**Searching crystals that contain oxygen for a given density**

Which of these 13 crystals that contain oxygen has a density of 4.87 g/cm³, within 0.20 g/cm³? We'll check them one by one, using PBE in the unnamed plane-wave code. What we know going in is the mean atomic mass of every candidate:

```json
[
  {"candidate": "FeAuTeO", "structure": "Cmme", "mean atomic mass (u)": 99.1},
  {"candidate": "LiAu7O4", "structure": "C2/m", "mean atomic mass (u)": 120.8},
  {"candidate": "LiAgO", "structure": "half-Heusler", "mean atomic mass (u)": 43.6},
  {"candidate": "Zr2GeO6", "structure": "P-3m1", "mean atomic mass (u)": 39.0},
  {"candidate": "CaZnO2", "structure": "P-6m2", "mean atomic mass (u)": 34.4},
  {"candidate": "Ba4ZnCd3Se4O4", "structure": "Pm", "mean atomic mass (u)": 83.2},
  {"candidate": "Mg2ZnCdO4", "structure": "R3m", "mean atomic mass (u)": 36.3},
  {"candidate": "Ca2Al7GaO14", "structure": "P1", "mean atomic mass (u)": 23.4},
  {"candidate": "Ca2TiRuO6", "structure": "P4/mmm", "mean atomic mass (u)": 32.5},
  {"candidate": "LaAgPbTeO6", "structure": "F-43m", "mean atomic mass (u)": 67.8},
  {"candidate": "ZrTiZn2O6", "structure": "C2/m", "mean atomic mass (u)": 36.6},
  {"candidate": "AlGaO3", "structure": "R32", "mean atomic mass (u)": 28.9},
  {"candidate": "CaTi2PbSO5", "structure": "Amm2", "mean atomic mass (u)": 45.5}
]
```

We look at earlier results for crystals that contain oxygen. Those with a higher mean atomic mass mostly show a higher density. So we choose with that in mind.

We start with Ca2Al7GaO14. Its density comes out at 3.01 g/cm³. Too low. So next we want a higher mean atomic mass. That's CaTi2PbSO5, at 45.5 u. It gives 4.99 g/cm³. That is within the tolerance of the target. So we have found it, after two runs.